Adjusting the share of Pb replaced by Si to reach a target ionisation energy in ZnPbCl6 (single layer)

Our goal is an ionisation energy of 7.605 eV for ZnPbCl6 (single layer), within 0.020 eV, and the setting we can change is the share of Pb replaced by Si. We find it by running LDA calculations in SIESTA 5.4.2. We cannot choose any setting we like here. The only ones we can run are 0, 33.3, 66.7 and 100 %.

Our first calculation is at 66.7 %, and the result is 7.671 eV. This is too high. From one run alone we cannot tell which way to move, so a second run is made at 33.3 %. It gives 7.784 eV. A linear estimate from the last two runs puts the target at about 86 %. The nearest setting we can use is 100 %, which gives 7.562 eV. The search ends without a matching setting. The target of 7.605 eV lies between the results for 66.7 % and 100 %, which are neighbouring settings, but neither result is within the tolerance. The closer of the two is 100 %, with 7.562 eV. A straight line between the two results would reach the target at about 87 %.